Worked exercise: from a list of 12 gallium-doped crystals, identify one with a substitution energy of 1.2 eV, give or take 0.2 eV. The calculations use r2SCAN in VASP and are done one by one.

The table below gives the change in volume per atom of each candidate, taken from earlier calculations.

```
candidate	crystal structure	defect	change in volume (%)
B13C2	R-3m	Ga-doped, cell of 60 atoms	2.22
YB4	P4/mbm	Ga-doped, cell of 40 atoms	4.11
Ti2NbAl9	C2/m	Ga-doped, cell of 36 atoms	-0.14
TaGe2B	P3m1	Ga-doped, cell of 36 atoms	0.00
Al7Co	P2/m	Ga-doped, cell of 32 atoms	0.09
Cs2ReCl6	Fm-3m	Ga-doped, cell of 36 atoms	-0.51
AlB2	P6/mmm	Ga-doped, cell of 72 atoms	2.54
InAgSe2	R-3m	Ga-doped, cell of 28 atoms	-1.38
IrO2	rutile	Ga-doped, cell of 24 atoms	-0.82
Ge	diamond	Ga-doped, cell of 32 atoms	0.04
MnAl2Ni3	P4/mmm	Ga-doped, cell of 24 atoms	2.45
ZnCd3Se4	P-43m	Ga-doped, cell of 32 atoms	1.31
```

In earlier results for gallium-doped crystals, those with a larger change in volume per atom have mostly had a higher substitution energy, so we choose candidates with this in mind.

The first candidate is Ga-doped Cs2ReCl6, whose substitution energy comes out at -0.4 eV. That is too low, so we turn to a crystal with a larger change in volume per atom: Ga-doped ZnCd3Se4, whose change in volume per atom is 1.31 %. It gives 1.2 eV. Ga-doped ZnCd3Se4 meets the target with 1.2 eV, after two runs.